We look for the pressure that gives W (bcc) a lattice parameter a of 3.109 Å, within 0.001 Å, using LDA calculations in ABINIT. For this exercise, the available settings are limited to 0, 2, 4 and 8 GPa.

At 2 GPa, the first run gives 3.126 Å.

So far the result is too high, and it is known that pressure usually shortens the lattice parameters. The search therefore continues with 8 GPa and obtains 3.108 Å.

Since this is within the tolerance, no further runs are needed. In total the search took two runs.